Among 10 films that contain germanium, one with an ionisation energy of 8.51 eV, within 0.20 eV, is sought. Candidates are calculated one at a time with HSE06 in VASP. The geometries come from an earlier relaxation with PBEsol.

For each candidate the band gap is known from earlier calculations and appears in the following table.

| candidate | crystal structure | film | band gap (eV) |
|---|---|---|---|
| ZrGeO4(100) | I-4m2 | 3.8 Å | 4.974 |
| GeSn(110) | zinc blende | 10.8 Å, H-capped | 1.179 |
| MgGeO3(100) | C2/m | 6.2 Å | 5.391 |
| ZnGeN2(010) | Pna2_1 | 9.6 Å | 2.896 |
| SiGe3Cl(010) | – | 13 Å, H-capped, Cl at the surface | 0.966 |
| SiGe2F(001) | – | 10 Å, H-capped, F at the surface | 1.399 |
| Ge4Br(111) | – | 13 Å, H-capped, Br at the surface | 0.906 |
| GePbSeS(100) | Pmn2_1 | 4.1 Å | 1.734 |
| GeO2(101) | – | 7 Å, O at the surface | 4.109 |
| GeS(11-20) | R3m | 22.6 Å | 0.911 |

For films that contain germanium, earlier results show that a larger band gap mostly goes with a higher ionisation energy, and this guides the choice.

First, GeSn(110) is calculated, giving 4.75 eV.

The result is too low, which points to a larger band gap. The next candidate is therefore ZrGeO4(100), with a band gap of 4.974 eV, and it gives 8.92 eV.

A straight line through the last two results puts the target at a band gap of about 4.601 eV. Of the crystals left, GeO2(101) comes nearest, at 4.109 eV, and gives 8.61 eV.

The result meets the target of 8.51 eV within the tolerance, so this is the crystal sought.